The aim is to find the biaxial strain in its plane that brings the minimum direct gap of MoS2 (single layer) to 1.902 eV, within a tolerance of 0.020 eV. The calculations are carried out with PBEsol in GPAW. No settings other than -1.6, -0.8, 0, +0.8 and +1.6 % could be computed in this series.

At +0.8 %, the result was 1.700 eV.

As the value is too low and the direction is not yet known, a second point was calculated at −0.8 %. The result was 1.892 eV. The target is thus met within the tolerance, and the search concludes.